## Searching among films that contain gallium for a wanted surface energy

In this part I wanted to find out which of 9 films that contain gallium has a surface energy of 0.543 J/m², within 0.010 J/m². I calculated the surface energy for one candidate at a time with PBE in VASP 6.6.1. For each candidate, the mean nearest-neighbour distance is known from earlier calculations, as shown in the following table.

<table>
<tr><th>candidate</th><th>crystal structure</th><th>film</th><th>mean nearest-neighbour distance (Å)</th></tr>
<tr><td>Al2Ga2InAs5(11-20)</td><td>R3m</td><td>8.2 Å</td><td>2.485</td></tr>
<tr><td>Al3Ga2As5(11-20)</td><td>R3m</td><td>8.1 Å</td><td>2.463</td></tr>
<tr><td>AlGaSbAs(010)</td><td>Cm</td><td>8.4 Å</td><td>2.519</td></tr>
<tr><td>Al4GaP5(11-20)</td><td>R3m</td><td>3.9 Å</td><td>2.302</td></tr>
<tr><td>AlGaTlP3(010)</td><td>Imm2</td><td>4.0 Å</td><td>2.357</td></tr>
<tr><td>Al3Ga2As3P2(100)</td><td>Imm2</td><td>8.0 Å</td><td>2.390</td></tr>
<tr><td>Al4GaAs4P(11-20)</td><td>R3m</td><td>6.0 Å</td><td>2.434</td></tr>
<tr><td>Al3GaSb4(11-20)</td><td>R3m</td><td>6.6 Å</td><td>2.690</td></tr>
<tr><td>Al2GaInN4(100)</td><td>I-4</td><td>9.2 Å</td><td>1.885</td></tr>
</table>

My choice was guided by a trend in earlier results for films that contain gallium: those with a larger mean nearest-neighbour distance mostly have a lower surface energy.

My first calculation was for Al2GaInN4(100), with a result of 2.414 J/m². Because the result was too high, I looked for a larger mean nearest-neighbour distance and chose AlGaSbAs(010) at 2.519 Å. I got 0.452 J/m². The straight line through the two most recent results meets the target at a mean nearest-neighbour distance of about 2.490 Å. The nearest candidate still left was Al2Ga2InAs5(11-20) (2.485 Å), which gave 0.546 J/m². This crystal matches the target of 0.543 J/m² within the tolerance, which ended my search.